The runs below search 12 crystals of space group P-4m2 for one whose Debye temperature is 290 K, allowing 8 K either way. Each run covers one candidate and uses SevenNet-l3i5 in SevenNet 0.13.0.

Below, the candidates are listed with their mean atomic mass, which did not need to be calculated for the search.

```
candidate	mean atomic mass (u)
MnCoPd3Pt3	127.30
Lu2O3	79.59
GaInN2	53.14
CdSnP2	73.27
Y2O3	45.16
TiAlP2	34.20
VFeNi3Pd3	75.27
In2AsP	83.88
Ge3Pb	106.27
Ga2SbP	73.05
MnFeCo3Ni3	57.96
Fe3Ni3Pt2	91.72
```

Among crystals of space group P-4m2, earlier results suggest that the Debye temperature mostly falls as the mean atomic mass rises. The search uses this to choose the next candidate.

The search begins with Ge3Pb, which gives 164 K. Too low, so the next choice is Ga2SbP, whose mean atomic mass is lower (73.05 u). The result is 283 K. With this result the search is complete. It took two runs in total.